At which biaxial strain in the (001) plane the density of Sc2AlIn3N6 (Cm) reaches 6.542 g/cm³, within 0.007 g/cm³, is determined below by a series of PBE calculations in VASP. The available runs are restricted to the settings -3.6, -2.4, -1.2 and 0 %.

Starting at 0 %, the calculation returns 6.391 g/cm³. The last value was too low. Because stretching a crystal usually lowers its density, the search continued at −1.2 %, where the value is 6.476 g/cm³. Drawing a straight line through the two most recent results gives about −2.1 % for the target. The run at −2.4 %, the nearest available setting, gives 6.541 g/cm³. The value is within the tolerance of the target, so the search stops here, after three runs in total.